At what thickness of a film with (0001) faces does Al2O3 (R-3c) reach a mean nearest-neighbour distance of 1.750 Å, to within 0.003 Å? I run PBEsol calculations in CP2K to answer that. The available runs cover 4.3, 6.5, 8.7 and 10.8 Å, with nothing in between.

The first run, at 8.7 Å, gives 1.804 Å. The value lies above the target. To find the direction, I add a run at 10.8 Å, which gives 1.816 Å. The value gets worse, so the direction is wrong. At 6.5 Å, on the other side, I get 1.789 Å. The value moves toward the target without reaching it, so I go on to 4.3 Å and get 1.749 Å. This lies within the tolerance, so I stop the search.

Here are all of those runs in one table, in the order I made them.

| thickness (Å) | mean nearest-neighbour distance (Å) |
|---|---|
| 8.7 | 1.804 |
| 10.8 | 1.816 |
| 6.5 | 1.789 |
| 4.3 | 1.749 |